The task was to find, by calculation with PBEsol in VASP 6.6.1, the strain along [010] under uniaxial stress at which ZrTiO4 (Pmmm) has a density of 4.758 g/cm³ within 0.008 g/cm³. Keep in mind that we can run it at -2.4, -1.2, 0, +1.2 and +2.4 %, and at no other setting.

At 0 %, the first calculation gave 4.844 g/cm³. Up to now the value is too high. It is known that stretching a crystal usually lowers its density. Following that, the search moves on to +1.2 %, where the result is 4.801 g/cm³. Going by a straight line through the last two points, the target should be reached near +2.4 %. The nearest available setting, +2.4 %, gave 4.758 g/cm³. That meets the target within the tolerance, so there was no need to go further. In all, the search used three runs.